At what biaxial strain in the (111) plane does BN (zinc blende) reach an electronic permittivity of 4.705, within 0.005? I worked it out with PBEsol calculations in VASP 6.6.1. I can only run the calculations at -1.5, 0, +1.5 and +3 %, so the answer has to come from one of those settings.

First I tried 0 %. That gives 4.632.

The value is below the target, and with a single point I can't tell the direction, so I tried -1.5 % next, which gives 4.608.

That moves the value the wrong way, so I went to +1.5 % instead. The result is 4.663.

A straight line through the last two runs reaches the target at about +3.8 %. The nearest setting I can use is +3 %, which gives 4.702.

Since this is within the tolerance, I ended the search here.